Among 14 crystals that contain tellurium, we are looking for one whose minimum direct gap is 1.174 eV, to within 0.040 eV. Each candidate is calculated in turn with rSCAN in VASP. The atomic positions and cell shapes were relaxed in advance, using r2SCAN. The following table gives the known mean atomic mass for every candidate.

```
candidate	mean atomic mass (u)
Mg5Te3Se2 (C2/m)	66.2
ZnBeCd3Te4Se (C222)	100.1
GeSn4PbTe6 (C2/m)	126.7
Tl4PbTe3 (I4/mcm)	175.9
MgZnCd3Te4Se (C222)	101.6
Ga7Te10 (R32)	103.8
Mg3Zn5Te8 (Pmm2)	88.8
CdPb2Te3 (P-3m1)	151.6
ZnCd3HgTe4Se (C222)	119.3
InGe2SbTe5 (Cm)	113.3
AlInAg2Te4 (I-4)	108.5
Zn2HgTe2Se (P3m1)	110.9
Pb4Te3S (C2/m)	155.5
GaIn3Te2S2 (F222)	91.7
```

When choosing among crystals that contain tellurium, it helps that a higher mean atomic mass has mostly gone with a smaller minimum direct gap in earlier results for such crystals. We let this guide the search.

First up is MgZnCd3Te4Se. Its minimum direct gap is 1.397 eV.

That is too high, so next we take a crystal with a higher mean atomic mass: InGe2SbTe5, whose mean atomic mass is 113.3 u. It gives 0.466 eV.

A linear estimate from the last two results suggests a mean atomic mass of roughly 104.4 u. Ga7Te10, with 103.8 u, is the nearest candidate left, and its result is 1.169 eV.

So this crystal is the one we were searching for, and we can stop here.